The mean nearest-neighbour distance of AlGaO3 (R32) is to be brought to 1.8961 Å, with a tolerance of 0.0006 Å, by varying the shear strain between [11-20] and [1-100]. All values are obtained from PET-OMat-S calculations in UPET 0.3.1. It is assumed that runs are possible at 0, +1.5, +3 and +4.5 % and at no other settings.

First, the calculation is carried out at 0 %. The result is 1.9042 Å. At the first setting, which lies at one end of those available, the value is too high. It follows that the next candidate is +3 %. This run gives 1.8960 Å. This value is accepted, as it lies within the tolerance of the target. Interpolation between the calculated points places exactly 1.8961 Å at roughly +2.96 %.